# What biaxial strain in the (0001) plane gives FeNi (R-3m) the density of states near the Fermi level we want?

At which biaxial strain in the (0001) plane does the density of states near the Fermi level of FeNi (R-3m) reach 0.851 states/eV per atom, give or take 0.004 states/eV per atom? Calculations with r2SCAN in GPAW can answer that. The structures themselves were not relaxed in these calculations. That step had been done earlier with PBEsol. The choice is limited to the settings that can actually be calculated, namely 0, +0.5, +1 and +1.5 %.

The first run, at 0 %, gives 0.823 states/eV per atom. The opening run sat at one end of the range of settings, and its value was too low. With only one direction left to explore, we move to +1 %, which produces 0.881 states/eV per atom. A linear estimate from the last two runs points to about +0.48 %. The nearest setting we can use is +0.5 %, and it gives 0.851 states/eV per atom. With this result inside the tolerance, the search is complete after three runs.